Among 12 crystals that contain aluminium, the aim is to find one with a formation energy of -1.0124 eV/atom, within 0.1000 eV/atom. The formation energy is calculated with PBEsol in VASP 6.6.1, one candidate at a time.

Previous calculations have determined the volume per atom of all candidates. The table gives these results.

| candidate | structure | volume per atom (Å³) |
|---|---|---|
| Al4GaB3As8 | Cm | 19.242 |
| Al2SnO5 | Cmcm | 11.039 |
| Al4CoNi2Rh | Imma | 12.063 |
| Y2ScAlGa4N8 | P3m1 | 13.124 |
| Al4PN3 | P3m1 | 12.477 |
| BaAl2C2 | P-3m1 | 15.002 |
| AlGaIn2Se6 | P-6m2 | 24.340 |
| Al2In2SbAsP2 | Pmm2 | 25.445 |
| NaAlO2 | P4_12_12 | 12.591 |
| Al4In4Sb5As3 | Pmm2 | 29.283 |
| AlTlAsP | Pmm2 | 24.785 |
| AlGa7As8 | P-4m2 | 22.733 |

Earlier work on crystals that contain aluminium links the volume per atom to the formation energy. Where the volume per atom is larger, the formation energy is mostly higher as well. This guides the selection.

1. For the first candidate, BaAl2C2, the formation energy is -0.0152 eV/atom.
2. Too high a value calls for a smaller volume per atom. The candidate Al2SnO5, with 11.039 Å³, is calculated next and gives -2.5461 eV/atom.
3. A linear estimate based on the two most recent results suggests a volume per atom of about 13.441 Å³. The nearest remaining crystal is Y2ScAlGa4N8, whose volume per atom is 13.124 Å³. It gives -0.9769 eV/atom.

This is the crystal that was looked for. No further candidate needs to be examined.